# Searching crystals of space group Cmmm for a crystal with a target formation energy

I wanted to find which of 13 crystals of space group Cmmm has a formation energy of -2.52 eV/atom, within 0.10 eV/atom, calculating the formation energy for one candidate at a time with TM in VASP. From earlier calculations I already have the mean nearest-neighbour distance for every candidate, as shown in the following table.

| candidate | mean nearest-neighbour distance (Å) |
|---|---|
| Zr4CN | 2.281 |
| NiCu3 | 2.491 |
| ZrTaCo4Si4 | 2.332 |
| Hf4CN | 2.235 |
| Ti4CN | 2.087 |
| Cu3Ag | 2.616 |
| LaWO4 | 2.034 |
| Sn4TeSe3 | 2.987 |
| Hg4TeSe3 | 2.867 |
| YSc2InN4 | 2.314 |
| ScWO4 | 1.984 |
| Sc2AlInN4 | 2.171 |
| Sr4WMoO8 | 2.130 |

For crystals of space group Cmmm, earlier results show that a larger mean nearest-neighbour distance mostly goes with a higher formation energy, and I choose the next candidate on that basis. I began with Sn4TeSe3, whose formation energy I calculated as -0.41 eV/atom. To bring the value down, I picked YSc2InN4, with a smaller mean nearest-neighbour distance (2.314 Å), and got -1.38 eV/atom. Since the value exceeds the target, I took ScWO4, whose mean nearest-neighbour distance is smaller at 1.984 Å. The result was -2.63 eV/atom. A straight line through the last two results puts the target at a mean nearest-neighbour distance of about 2.013 Å. Of the remaining candidates, LaWO4 comes nearest (2.034 Å), and it gave -2.49 eV/atom. This crystal is the one I was looking for.